### Tuning the mean nearest-neighbour distance of NiRuSiGe (P2_1/m) by biaxial strain in the (010) plane

At what biaxial strain in the (010) plane would the mean nearest-neighbour distance of NiRuSiGe (P2_1/m) reach 2.405 Å, within 0.002 Å? Calculations with PBE in VASP were used to find out. Only a fixed set of settings was available for the simulations: 0, +1.5, +3 and +4.5 %.

At 0 %, the starting point, the result was 2.388 Å. With the current value too low, the search drew on a basic fact: stretching a crystal usually moves its atoms apart. Following it, the next run was made at +3 % and gave 2.418 Å. A linear estimate from the last two runs put the target near +1.7 %, so the run was made at +1.5 %, the closest setting available. It gave 2.404 Å. The value was within the tolerance of the target, which ended the search after three runs.

All of these runs are collected in the following table, in the order they were carried out.

```
strain (%),mean nearest-neighbour distance (Å)
0,2.388
3,2.418
1.5,2.404
```